# Finding the strain along [001] under uniaxial stress that gives NaBr (rock salt) a chosen band gap

We want the strain along [001] under uniaxial stress at which NaBr (rock salt) has a band gap of 4.096 eV. A deviation of up to 0.004 eV is acceptable. The calculations use PBEsol in VASP 6.6.1. Runs are available only at -2, -1, 0, +1 and +2 %.

The first run, at +1 %, gives 4.053 eV. This value is too low. One run does not show which way to go. So a second run is made at -1 %, and it gives 4.095 eV. This meets the target within the tolerance. The search took two runs.